At which pressure does the lattice parameter a of Ti3Sn (P6_3/mmc) come to 5.83 Å, within 0.01 Å? I answered this with calculations using PET-OMAD-S in UPET 0.3.1. Only 0, 3, 6, 9 and 12 GPa can be used as settings.

I started at 12 GPa, which gives 5.66 Å. The value so far is too low. Since pressure usually shortens the lattice parameters, I moved to 6 GPa, which gave 5.74 Å. A linear estimate from the last two points gives about -0.7 GPa, so I chose the nearest available setting, 0 GPa. This yields 5.84 Å. The value is within the tolerance, so the search was complete after three runs.